### Target mean nearest-neighbour distance for YSc4AlN6 (Pm): search over shear strain between [001] and [010]

For YSc4AlN6 (Pm), the shear strain between [001] and [010] is varied until the mean nearest-neighbour distance comes to 2.179 Å within 0.001 Å. Runs use VASP with PBEsol. Each run must use one of the following settings: 0, +1.2, +2.4 and +3.6 %.

Run 1 at 0 %: 2.187 Å.

The value from the first run, made at an end of the range, is too high. The settings left all lie on one side. The next run uses +1.2 % and yields 2.179 Å.

This is within the tolerance, so the search ends.